Crystals of space group C2 that contain chlorine: selection by density

Task: find which of 8 crystals of space group C2 that contain chlorine has a density of 3.3 g/cm³, within 0.1 g/cm³. The density is calculated for one candidate at a time with PET-OMat-S in UPET. For guidance, the mean atomic mass of each candidate is known and tabulated here.

| candidate | mean atomic mass (u) |
|---|---|
| Cu6TeSCl2 | 61.18 |
| BaLaBiCl8 | 69.89 |
| Cd4Bi6ICl | 155.49 |
| K6HS2Cl | 33.52 |
| Cd4Sb6ICl | 111.88 |
| Ag6TeSCl2 | 87.78 |
| Au6TeSCl2 | 141.24 |
| Al2Cu2SbPCl2 | 50.59 |

Guiding rule, from earlier results for crystals of space group C2 that contain chlorine: the mean atomic mass and the density mostly rise together, so a higher mean atomic mass points to a higher density.

First candidate: Ag6TeSCl2. Calculated density: 5.9 g/cm³. The result is too high. Al2Cu2SbPCl2, with a lower mean atomic mass (50.59 u), follows and gives 3.3 g/cm³. This is the crystal that was looked for, and the search ends.